This search seeks the strain along [100] under uniaxial stress for which NaLuC4 (Cm) has a transverse strain of -0.5 %, with a tolerance of 0.1 %. Each run is a PET-OMAD-S calculation performed in UPET. Within this study, a crystal can be evaluated at -2, -1, +1 and +2 % only.

The initial setting is -1 %. This gives 0.2 %. The result up to this point is too high. Given that a crystal that is stretched in one direction usually shrinks across it, the setting +1 % is examined next. It gives -0.3 %. A linear estimate from the two latest runs gives approximately +1.8 %. The nearest available setting is +2 %, where the result is -0.6 %. This value satisfies the tolerance, and the search therefore ends.